### Candidates for a target effective hole mass among crystals that contain potassium

The search covers 10 crystals that contain potassium. Target: an effective hole mass of 0.6 mₑ, tolerance 0.1 mₑ. Each candidate is calculated separately with PBEsol in GPAW 26.7.0. For each candidate, minimum direct gap is already available from earlier calculations:

\begin{tabular}{lr}
\hline
candidate & minimum direct gap (eV) \\
\hline
K4CuAgP2 (C2/m) & 1.2 \\
RbK5I6 (C2/m) & 3.9 \\
K2ScCuI6 (Fm-3m) & 1.7 \\
K2PtI6 (P4/mnc) & 0.8 \\
K3I2Br (P4/mmm) & 3.5 \\
K2LuAuI6 (Fm-3m) & 1.3 \\
K2CdSiS4 (I-42m) & 2.2 \\
KInSe2 (I4/mcm) & 1.8 \\
KLiHgTe2 (I-4m2) & 0.6 \\
K2Ge2I3Br3 (Cm) & 0.6 \\
\hline
\end{tabular}

Guide for crystals that contain potassium: a larger minimum direct gap mostly means a larger effective hole mass, according to earlier results.

Candidate 1: K2Ge2I3Br3. Result: 0.1 mₑ.

Since the value falls short of the target, KInSe2 is chosen next for its larger minimum direct gap of 1.8 eV. Result: 0.8 mₑ.

The result is above the target, so the next candidate has a smaller minimum direct gap: K2LuAuI6, at 1.3 eV. It gives 0.4 mₑ.

From a straight line through the two latest results, the target corresponds to a minimum direct gap of about 1.6 eV. The next candidate is K2ScCuI6, at 1.7 eV, with a result of 0.6 mₑ.

This crystal is the one sought. The search is complete.